We have been working through 11 films that contain thallium to find one with an ionisation energy of 5.783 eV, within 0.090 eV, by calculating the ionisation energy of each candidate in turn with PBEsol in the unnamed plane-wave code.

Previous calculations provide the band gap for all candidates, which are summarised in the table that follows.

\begin{tabular}{lrrr}
\hline
candidate & crystal structure & film & band gap (eV) \\
\hline
ScTlS2(11-20) & P6\_3/mmc & 3.7 Å & 2.4 \\
Sc2Tl5Bi3Te10(11-20) & – & 11 Å, Sc at the surface & 0.5 \\
In2TlP3(11-20) & P3m1 & 8.4 Å & 1.0 \\
TlBi(110) & zinc blende & 4.8 Å & 0.4 \\
VTl2CS(11-20) & P-6m2 & 3.5 Å & 0.3 \\
VTlO3(010) & Pbcm & 11.0 Å & 2.7 \\
TlAgTe(010) & Pnma & 4.8 Å & 0.4 \\
InTlS2(100) & I4/mcm & 3.9 Å & 1.5 \\
RbTlTe(010) & Pnma & 5.1 Å & 1.5 \\
TlAgSe(010) & Pnma & 6.9 Å & 0.8 \\
Lu2Tl5Bi3Te10(11-20) & – & 11 Å, Lu at the surface & 0.4 \\
\hline
\end{tabular}

The selection was guided by the trend seen earlier for films that contain thallium, in which a larger band gap mostly comes with a higher ionisation energy. Our starting point was TlAgSe(010), for which the calculation gave 4.737 eV. This is too low, so we turned next to a crystal with a larger band gap, namely RbTlTe(010), whose band gap is 1.5 eV. It gave 2.878 eV. With RbTlTe(010), the result moved away from the target instead of toward it, a reminder that the band gap does not decide everything. The search continued. With the value below the target, we moved to VTlO3(010), whose band gap of 2.7 eV is larger, and found 6.858 eV. A straight line through the last two results puts the target at a band gap of about 2.4 eV. Of the remaining candidates, ScTlS2(11-20) comes nearest with 2.4 eV, and it gave 5.768 eV. That matches the target of 5.783 eV, and the search was complete.